**Crystals of space group Amm2: locating a crystal by its maximum zone-centre phonon frequency without LO shift**

Among 8 crystals of space group Amm2, I searched for a maximum zone-centre phonon frequency without LO shift of 270 cm⁻¹ within 10 cm⁻¹, running SevenNet-0 in SevenNet for one candidate at a time. For reference, here is the mean nearest-neighbour distance of every candidate, taken from earlier calculations:

| candidate | mean nearest-neighbour distance (Å) |
|---|---|
| LiNi3Cu3Sn | 2.5283 |
| Ga3InAs4 | 2.5166 |
| Si3Ge4Pb | 2.4767 |
| Fe3NiPdPt | 2.5335 |
| Ta2WN3 | 2.2132 |
| MgZnSi4O10 | 1.7466 |
| Ga3InP4 | 2.4080 |
| Ga3InSb4 | 2.7220 |

In crystals of space group Amm2, the mean nearest-neighbour distance and maximum zone-centre phonon frequency without LO shift have mostly moved in opposite directions in earlier results: a larger mean nearest-neighbour distance, a lower maximum zone-centre phonon frequency without LO shift. That is used to pick the next candidate. First candidate: Si3Ge4Pb, with a maximum zone-centre phonon frequency without LO shift of 340 cm⁻¹. Too high, so next a crystal with a larger mean nearest-neighbour distance: Fe3NiPdPt (2.5335 Å), which gives 263 cm⁻¹. That is close enough to 270 cm⁻¹ to be within the tolerance, so this crystal is the one sought.